### Finding the share of Zn replaced by Mg that gives Zn2GeSnN4 (Pc) a chosen lattice parameter b

The question here is at which share of Zn replaced by Mg the lattice parameter b of Zn2GeSnN4 (Pc) reaches 6.79 Å, within 0.01 Å. We answer it with calculations using PET-OMat-S in UPET. Keep in mind that runs exist for 0, 25, 50, 75 and 100 % only.

The search begins with a run at 0 %. The result is 6.67 Å. With the first run at the edge of the range and its value too low, there is just one direction left. We continue with 50 % and obtain 6.75 Å.

A linear estimate from the last two runs puts the target near 75 %. We use the closest available setting, 75 %, and get 6.79 Å. With this result the target of 6.79 Å is met, and the search ends.

The runs described so far are summarised below, in the order in which they were made.

```
share replaced (%)  b (Å)
0                    6.67
50                   6.75
75                   6.79
```